### Crystals of 5 elements: looking for a chosen formation energy

The aim is to find, among 10 crystals of 5 elements, one whose formation energy is -2.5489 eV/atom to within 0.0800 eV/atom. Each candidate is calculated in turn with PBE, using GPAW 26.7.0.

Below is the volume per atom of each candidate, as found in earlier calculations.

```
candidate              volume per atom (Å³)
BaTiSnPbO6 (P4_2/mmc)                  13.5
Al2In2BiSbAs2 (Pmm2)                   30.2
ZnBe5Cd3Hg3S12 (P31m)                  20.5
BaZrSnPbO6 (F-43m)                     14.5
MgHfTiPbO6 (R3m)                       13.4
MgZnCdS2O (Cmc2_1)                     18.9
SrScMnFeO6 (R3)                        11.4
SrYTaZnO6 (F-43m)                      12.8
HfSi2Ge2Sn3O16 (Pmm2)                  10.7
ZrHfSiGeO8 (I-4m2)                     11.6
```

Among crystals of 5 elements, a larger volume per atom has mostly gone with a higher formation energy in earlier results. We use that to guide the choice.

Our first calculation is for BaZrSnPbO6 and gives -2.3353 eV/atom. The result is too high, so the next volume per atom should be smaller. SrYTaZnO6 has 12.8 Å³. It gives -2.5725 eV/atom. That fits the target of -2.5489 eV/atom, so this crystal is the answer.